To find which of 10 crystals of four elements reaches a band gap of 3.2 eV within 0.1 eV, the candidates are calculated one after another with CP2K at the LDA level.

For each of the candidates, the formation energy has already been calculated in earlier work, and these values are collected in the table below.

| candidate | structure | formation energy (eV/atom) |
|---|---|---|
| Sc6GaInN8 | C2/m | −1.81 |
| In3SbTe3Se3 | Pm | −0.31 |
| MgZnSeS | Pmm2 | −1.03 |
| Bi2PICl2 | Pmn2_1 | −0.59 |
| Al3Ga5Sb3As5 | P3m1 | −0.26 |
| AlGa4AsP4 | Cm | −0.44 |
| Al2CuGeS5 | P3m1 | −0.79 |
| MgScGaO4 | R3m | −2.95 |
| CdBiClO2 | P2_1/m | −1.29 |
| ZnCd2SnO4 | Pmm2 | −1.24 |

For crystals of four elements, earlier results show that the formation energy and the band gap mostly move in opposite directions, with a higher formation energy usually coinciding with a smaller band gap, and the search made use of this.

Calculated first, CdBiClO2 has a band gap of 2.9 eV. As the result falls short of the target, the search turns to a crystal with a lower formation energy, namely Sc6GaInN8 (−1.81 eV/atom), and obtains 0.5 eV. With Sc6GaInN8 the search moves away from the target, which indicates that the formation energy alone does not decide the outcome. Because the last value is too low, MgScGaO4 is chosen next for its lower formation energy of −2.95 eV/atom, yielding 3.2 eV. The crystal thus satisfies the requirement, and the search concluded after three runs.